**Search for a target Fermi velocity among crystals of three elements**

Which of 13 crystals of three elements has a Fermi velocity of 2.85 ×10⁵ m/s, within 0.30 ×10⁵ m/s? To answer this, the Fermi velocity is calculated for one candidate at a time with PBEsol in Quantum ESPRESSO. For each candidate, the volume per atom is known from earlier calculations and is given here.

```
candidate              volume per atom (Å³)
CoNiPd2 (P3m1)                       12.757
HgCdSe2 (P4/mmm)                     22.607
LiAuSn2 (P-3m1)                      21.761
YAu2Sn (Heusler)                     20.713
TiSnN2 (R-3m)                        12.033
NaScSn (half-Heusler)                24.926
HgSnSe2 (R-3m)                       24.264
Li2AuGe (F-43m)                      14.499
Nb2GaRh (Pmmm)                       15.492
TiMoC2 (R-3m)                         9.946
ScAlCu2 (Heusler)                    14.316
TiTaMo2 (Cmm2)                       15.987
FeCoPd2 (P2/m)                       13.037
```

Previous results show a trend within crystals of three elements: a larger volume per atom mostly goes with a higher Fermi velocity. The search uses this to choose.

For the first candidate, Nb2GaRh, the Fermi velocity comes out as 4.83 ×10⁵ m/s. Too high a result leads to TiSnN2, a candidate with a smaller volume per atom (12.033 Å³). The calculation gives 2.88 ×10⁵ m/s. In total two runs were needed to find the crystal that was looked for.